Search among films that contain vanadium for a given ionisation energy

To find which of 11 films that contain vanadium has an ionisation energy of 6.4 eV within 0.1 eV, I calculated the candidates one by one using Quantum ESPRESSO at the PBE level.

Earlier calculations provide the following values of the band gap for the candidates.

```
candidate       crystal structure    film  band gap (eV)
LaVO4(100)               I4_1/amd   3.8 Å           3.41
VGaC2(10-10)               P6_3mc  11.4 Å           0.20
YVO4(001)                  I4_1/a  11.3 Å           2.67
VAlO4(100)                  I-4m2   5.5 Å           0.82
V2Mn2O7(110)                 C2/m   5.1 Å           1.14
VCrO4(110)                   Cmcm   4.6 Å           0.52
TaVO5(100)                 Pmn2_1   5.6 Å           1.58
VPO4(100)                     I-4   5.2 Å           0.74
V2Tl4O7(10-10)              P-3m1   5.3 Å           2.60
VTlC2(11-20)                  R3m   7.0 Å           0.24
VMnO4(001)                 P2_1/c   4.9 Å           0.90
```

The choice was guided by earlier results for films that contain vanadium, in which a larger band gap mostly came with a higher ionisation energy.

A first calculation for VPO4(100) gave 5.6 eV. As the result was below the target, the next candidate needed a larger band gap. TaVO5(100), with 1.58 eV, gave 6.4 eV. Its value matches the target of 6.4 eV within the tolerance, so this is the crystal I was looking for.